Finding a crystal among crystals that contain nitrogen that has the wanted band gap

Which of these 13 crystals that contain nitrogen has a band gap of 1.061 eV, within 0.080 eV? The band gap is calculated with LDA in GPAW, one candidate at a time. All geometries were relaxed with PBE first, and the values here were calculated on those.

The mean atomic mass is already known for every candidate and is listed below.

<table>
<tr><th>candidate</th><th>structure</th><th>mean atomic mass (u)</th></tr>
<tr><td>Ga2In4As4PN</td><td>C222</td><td>79</td></tr>
<tr><td>AlGa4N5</td><td>Cm</td><td>38</td></tr>
<tr><td>Ga3SbPN</td><td>Imm2</td><td>63</td></tr>
<tr><td>ScAlInN3</td><td>I4mm</td><td>38</td></tr>
<tr><td>Ga6SbAs3N2</td><td>Cm</td><td>66</td></tr>
<tr><td>TaCrCN</td><td>Pmm2</td><td>65</td></tr>
<tr><td>YIn4N5</td><td>Immm</td><td>62</td></tr>
<tr><td>HfSi2N4</td><td>I-42d</td><td>42</td></tr>
<tr><td>W5Mo3N8</td><td>P-3m1</td><td>82</td></tr>
<tr><td>Si2Ge3SnN8</td><td>Pm</td><td>36</td></tr>
<tr><td>Sc2Al3InN6</td><td>Amm2</td><td>31</td></tr>
<tr><td>YGaN2</td><td>P3m1</td><td>47</td></tr>
<tr><td>Al3GaIn2N6</td><td>Cm</td><td>39</td></tr>
</table>

Since earlier results for crystals that contain nitrogen show a higher mean atomic mass mostly going with a smaller band gap, the search follows that pattern when choosing candidates.

A first calculation for Ga3SbPN gives a band gap of 0.000 eV. That is too low, so next comes a crystal with a lower mean atomic mass: HfSi2N4, at 42 u. It gives 2.850 eV. Too high. We move to a higher mean atomic mass and try YIn4N5 (62 u), which gives 0.000 eV. Too low. We move to a lower mean atomic mass and try YGaN2 (47 u), which gives 1.067 eV. This is the crystal the search was after, found after four runs.